Among 11 crystals that contain sulfur, the task is to find a crystal whose band gap is 0.42 eV to within 0.10 eV. The band gap is calculated with mBJ, in VASP 6.6.1, candidate by candidate. Structures come from an earlier relaxation with PBE.

Listed below is the mean atomic mass of each candidate, known beforehand.

| candidate | structure | mean atomic mass (u) |
|---|---|---|
| Ga4Ag4TeSeS6 | P1 | 69.33 |
| B2TeS2 | I4_1md | 42.67 |
| Al2GaInS6 | R3 | 43.09 |
| ScGaS3 | R3c | 42.17 |
| CdHg4Se4S | Imm2 | 126.27 |
| Cd4Te2SeS | R3m | 101.98 |
| Mg3Al2S6 | Pnnm | 29.02 |
| CsGaS2 | C2/c | 66.69 |
| InAgSeS | I2_12_12_1 | 83.43 |
| MgZn7S8 | P3m1 | 46.15 |
| Zn5HgS6 | P3m1 | 59.99 |

In crystals that contain sulfur, as earlier results show, a smaller band gap mostly accompanies a higher mean atomic mass. The search uses this as a guide.

The search starts with B2TeS2, which gives 2.39 eV. The last result is too high, so a crystal with a higher mean atomic mass comes next: InAgSeS, at 83.43 u. It gives 1.16 eV. By a linear estimate, the target corresponds to a mean atomic mass of about 107.95 u. Of the remaining candidates, Cd4Te2SeS is closest at 101.98 u. Its result is 1.24 eV. The result for Cd4Te2SeS moved away from the target, against the rule of thumb, so the mean atomic mass is not all that counts. The search continues. As the value is above the target, CdHg4Se4S is chosen next for its higher mean atomic mass of 126.27 u. It yields 0.36 eV. This crystal is the one sought, and the search ends.